Among 9 crystals of three elements, we look for one whose cohesive energy is 2.72 eV/atom, allowing 0.10 eV/atom. Each candidate's cohesive energy is calculated in turn using PBE in the unnamed code.

For each candidate, the mean atomic mass is known in advance, as the following table shows.

| candidate | structure | mean atomic mass (u) |
|---|---|---|
| ZrSiO | P4/nmm | 45 |
| ZrSiS | P4/nmm | 50 |
| HfSeS | P3m1 | 97 |
| CdSiAs2 | I-42d | 73 |
| GeSb2Te4 | R-3m | 118 |
| ZnSnP2 | I-42d | 62 |
| In3SbTe2 | Immm | 120 |
| CsCaF3 | cubic perovskite | 46 |
| ZrGeTe | P4/nmm | 97 |

To decide which candidate to try, we rely on earlier results for crystals of three elements, in which those with a higher mean atomic mass mostly have a lower cohesive energy. The search starts with HfSeS, for which the result is 5.49 eV/atom. The result is too high, so we pick In3SbTe2, which has a higher mean atomic mass of 120 u. Its calculation gives 2.63 eV/atom. The search is thus finished after two runs, since this crystal is the one we set out to find.